Using HISS+SOC in the unnamed plane-wave code, we calculate the mean nearest-neighbour distance of one candidate at a time, looking among 11 crystals that contain indium for one that gives 2.473 Å within 0.020 Å.

Before starting, it helps to list what we already know: the mean atomic mass of every candidate.

```
candidate           mean atomic mass (u)
Al3Ga2InSb6 (P3m1)                    89
AlIn3Sb4 (P3m1)                      107
Al4In2Sb4AsP (Cm)                     78
Al5In3Sb4As4 (Cm)                     79
AlIn3P4 (P3m1)                        62
GaInTe2 (I4/mcm)                     110
Al3Ga2InP6 (P3m1)                     43
Al3Ga2InN6 (P3m1)                     35
Al2InSb2P (P3m1)                      74
AlIn3As4 (P3m1)                       84
In5As4P (Imm2)                        90
```

Earlier results for crystals that contain indium show that those with a higher mean atomic mass mostly have a larger mean nearest-neighbour distance. We can use this to guide our choice. First up is Al3Ga2InN6, for which we obtain 1.909 Å. Too low. The next candidate should have a higher mean atomic mass, so we take Al3Ga2InSb6, at 89 u, and get 2.667 Å. From a linear estimate through the last two points, the target lay near a mean atomic mass of 75 u. The nearest candidate left was Al2InSb2P, with 74 u. Its result was 2.585 Å. If the mean atomic mass and the result were linked by a straight line, the target would sit at about 54 u. We choose AlIn3P4, whose mean atomic mass of 62 u is closest, and get 2.467 Å. This crystal matches the target closely enough, and the search is complete.